The task was to find, among 16 crystals of four elements, one whose effective electron mass was 1.166 mₑ within 0.030 mₑ. Candidates were calculated one at a time with PBE+D3(BJ) in the unnamed plane-wave code. Each candidate's band gap, taken from earlier calculations, is given in the table.

| candidate | structure | band gap (eV) |
|---|---|---|
| W3MoS2O6 | Cm | 0.8 |
| In4TeSe2S | Pm | 0.3 |
| WMoTe2S2 | P3m1 | 0.4 |
| BiSb3Te3S3 | R3m | 0.3 |
| In3TeSeS | Cm | 0.4 |
| Al3Tl3TeSe5 | Cm | 0.6 |
| BiSbSeS2 | R3m | 0.3 |
| Li3AgAuCl5 | Imm2 | 1.0 |
| HfTi2GeO8 | Pmm2 | 2.3 |
| LiSiH3O3 | Pna2_1 | 4.6 |
| MgZnH4O4 | C2/m | 3.0 |
| ZrHf2SnO8 | I-42m | 3.7 |
| Hf4PtSe2S8 | Cm | 0.7 |
| MgCdPI | P3m1 | 0.5 |
| ZnCd3Br2Cl6 | P3m1 | 2.9 |
| MgZn2Si3N6 | Cm | 1.0 |

The choice was guided by earlier results for crystals of four elements: a larger band gap mostly went with a larger effective electron mass.

1. We started with In4TeSe2S, which gave 0.083 mₑ.
2. This was too low, so the next candidate had a larger band gap: LiSiH3O3, at 4.6 eV. It gave 1.177 mₑ.

It met the target of 1.166 mₑ, so no further crystals were examined.